One candidate at a time, the minimum direct gap is calculated with PBE in VASP 6.6.1 until one of 14 crystals that contain carbon gives 2.7 eV within 0.1 eV. Candidates and their mean nearest-neighbour distance from prior calculations:

```
candidate          mean nearest-neighbour distance (Å)
GeSiC2 (P-4m2)                                  1.9267
Si7PbC8 (P3m1)                                  1.9088
Na2PtC2 (P-3m1)                                 1.9816
Rb4Si2GeCS2 (Cm)                                2.5608
Li4GeCS6 (Cm)                                   2.0941
Rb2PdC2 (P-3m1)                                 2.1909
HfC (zinc blende)                               2.1826
SnC3O8 (P3m1)                                   1.3690
Si2SnCO8 (C2)                                   1.5658
SnC (P3m1)                                      2.2011
Si2GeC5 (Cm)                                    1.7502
Li2CO3 (C2/m)                                   1.5557
GeC (wurtzite)                                  1.9904
SiSnCO6 (P2)                                    1.5310
```

For crystals that contain carbon, mean nearest-neighbour distance and minimum direct gap have mostly moved in opposite directions in earlier results: a larger mean nearest-neighbour distance, a smaller minimum direct gap. Candidates are picked accordingly. The first candidate, Rb4Si2GeCS2, gives 1.1 eV. Being below the target, this result points to a crystal with a smaller mean nearest-neighbour distance. Li4GeCS6, whose mean nearest-neighbour distance is 2.0941 Å, gives 1.3 eV. Since the value is below the target, Si2GeC5 follows, with its smaller mean nearest-neighbour distance of 1.7502 Å. It gives 1.7 eV. A smaller mean nearest-neighbour distance should raise the result. Candidate SiSnCO6 (1.5310 Å) gives 2.6 eV. That matches the target within tolerance. The search ends with this crystal.